Runs with r2SCAN in VASP are used to find the thickness of a film with (100) faces at which the electron affinity of HfO2 (P4_2/nmc) equals 1.959 eV within 0.020 eV. Calculations are available only at the following settings: 3.6, 5.3, 7.1 and 8.9 Å.

A first calculation at 8.9 Å yields 1.565 eV.

Starting at an extreme setting gave a value below the target. The remaining candidates therefore all lie on one side, and 5.3 Å is tried next. The result is 1.825 eV.

The direction was right, the step too small. A run at 3.6 Å, further on, gives 1.964 eV.

Here the result meets the tolerance, and the search ends.